In2TeC (R3m): finding the share of Te replaced by S that gives the wanted lattice parameter c

The question here is which share of Te replaced by S gives In2TeC (R3m) a lattice parameter c of 7.714 Å, within 0.030 Å. I calculated it with PBE in GPAW 26.7.0. Runs are possible at 0, 33.3, 66.7 and 100 % and at no other settings.

I started at 66.7 %, which gives 7.347 Å.

That is too low, and one run does not show which way to go, so I tried 100 %. It gives 7.060 Å.

Drawing a straight line through the last two results puts the target near 24 %. So next is 33.3 %, giving 7.606 Å.

Not far enough yet, so the next run is further along at 0 %, which gives 7.699 Å.

That is within the tolerance, so the search ends here.

All runs mentioned so far, in the order I made them:

```
share replaced (%),c (Å)
66.7,7.347
100,7.060
33.3,7.606
0,7.699
```